This section looks among 12 crystals of three elements for one whose minimum direct gap lies within 0.20 eV of 1.95 eV. Each candidate was calculated in turn with HSE06 in the unnamed code. I took the structures from an earlier relaxation with r2SCAN. The mean atomic mass of each candidate is already known and is listed below.

```
candidate	mean atomic mass (u)
YAl4N5 (I4/mmm)	27
Cd2SnO4 (Pbam)	58
GeSn4Te5 (R-3m)	119
NbGaBr6 (R-3)	80
HgSO4 (Pmn2_1)	49
Sr6ZrO8 (Fm-3m)	50
AlGa7N8 (Cm)	39
MgBe3O4 (I-42m)	14
MgCdTe2 (Pmc2_1)	98
Mg2SeS (I-42d)	40
V2Ru3Ge2 (R3m)	79
LuVO4 (I4_1/amd)	48
```

Earlier results for crystals of three elements show that those with a higher mean atomic mass mostly have a smaller minimum direct gap, and I used this to guide the choice.

I began with V2Ru3Ge2, which gave 1.53 eV. With the result too low, a lower mean atomic mass was called for, and Cd2SnO4 (58 u) came next, giving 2.09 eV. With this result inside the tolerance, this crystal is the one sought, found after two runs.